At which strain along [100] under uniaxial stress does the minimum direct gap of ScGa2InN4 (Pm) reach 1.346 eV, within 0.020 eV? We answer this with PBE calculations in Quantum ESPRESSO 7.5. We can run the calculations only at 0, +1.5, +3 and +4.5 %.

Starting at +3 %, we obtain 1.303 eV. This is too low, and one run does not show which way to go, so we try 0 % next. It gives 1.452 eV. Fitting a straight line to the last two runs puts the target near +2.1 %. We take +1.5 %, the closest setting, which yields 1.383 eV. No setting reaches 1.346 eV within the tolerance. The target lies between the results for +1.5 % and +3 %, but neither comes close enough. The closest is +1.5 %, with 1.383 eV. A straight line between the two results reaches 1.346 eV at about +2.2 %.